## Strain along [100] under uniaxial stress and the uniaxial stress of RbLiSe (P4/nmm)

At which strain along [100] under uniaxial stress does the uniaxial stress of RbLiSe (P4/nmm) reach 0.855 GPa, within 0.100 GPa? Calculations with PET-OMat-S+D3(BJ) in UPET answer this. The calculations can be done at -2.4, -1.2, +1.2 and +2.4 % only.

The first run, at −1.2 %, gives −0.526 GPa. A value that is too low calls for a change of setting. Since more stretching needs more tensile stress, the change went toward +2.4 %. This gave 0.882 GPa. The value falls within the tolerance. The search took two runs in all.